To see at which thickness of a film with (100) faces GaInAg2Se4 (I-4) attains an electron affinity of 5.14 eV, within 0.02 eV, we run a sequence of calculations with r2SCAN in VASP 6.6.1. We should keep in mind that runs can only be made at the following settings: 6, 9, 12 and 15 Å.

Starting at 9 Å, we find 4.94 eV.

That is too low, and from one run we cannot tell which way to go. So we try 15 Å as well, which gives 5.23 eV.

The runs at 9 Å and 15 Å fall on either side of the target. So 12 Å is next, and it yields 5.14 eV.

The result is close enough to the target of 5.14 eV, and no further runs are needed.